To find the biaxial strain in the (001) plane that brings the mean nearest-neighbour distance of Ca (fcc) to 3.756 Å (tolerance 0.009 Å), we ran a series of r2SCAN calculations in the unnamed plane-wave code. Within this study, runs can be made at -4.5, -3, -1.5 and 0 % and at no other setting.

We started at 0 %, which gives 3.936 Å. At this stage the result was too high. It is known that stretching a crystal usually moves its atoms apart, so -3 % was chosen next, giving 3.818 Å. A straight line through the last two runs reaches the target at about -4.6 %. The nearest available setting, -4.5 %, gives 3.759 Å. No further settings were tried, as this value falls within the tolerance. The search thus required three runs.